# Among crystals that contain lithium: finding a crystal with a given mean nearest-neighbour distance

The task was to find a crystal with a mean nearest-neighbour distance of 2.724 Å, within 0.030 Å, among 12 crystals that contain lithium. Calculations used PET-MAD-S 1.6 in UPET 0.3.1, one crystal after another.

We already had the mean atomic mass of all candidates. Here it is.

```
candidate   structure  mean atomic mass (u)
LiNbSe3          C2/m                 67.35
RbNaLi2O2      Pmn2_1                 25.72
Li2AlAg         F-43m                 37.18
Li2MgGa      P6_3/mmc                 26.98
Li3PO4         Pmn2_1                 14.47
LiGaTe2        I4/mcm                 82.97
NaLi3Ga4S8        P-4                 36.20
Li6MgF8         Fm-3m                 14.53
Li2NbBiO6         R-3                 41.18
Li8HfO6           R-3                 22.00
Cs2LiGaHF5         Cm                 43.85
Li2AgSn2     I4_1/amd                 71.83
```

The choice followed earlier results for crystals that contain lithium. In these, the mean nearest-neighbour distance was mostly larger where the mean atomic mass was higher.

The search began with LiGaTe2, which gave 2.828 Å. The result was above the target. We chose Li2AgSn2, whose mean atomic mass was lower at 71.83 u. It gave 2.748 Å. This was the one. It met the target of 2.724 Å, and the search ended after two runs.